## Data on Co (fcc): share of Co replaced by Cu and the resulting net spin moment per atom

Runs with RPBE in VASP are used to find the share of Co replaced by Cu at which Co (fcc) has a net spin moment per atom of 0.856 μB, to within 0.070 μB. Calculations are available only at the following settings: 0, 25, 50 and 75 %.

At 75 %, the first run yields 0.334 μB. With the first value too low at an end of the available range, all remaining settings lie on one side of it. Next comes 50 %, at which the result is 0.888 μB. That is close enough to 0.856 μB, and no further runs are made. In total two runs were needed.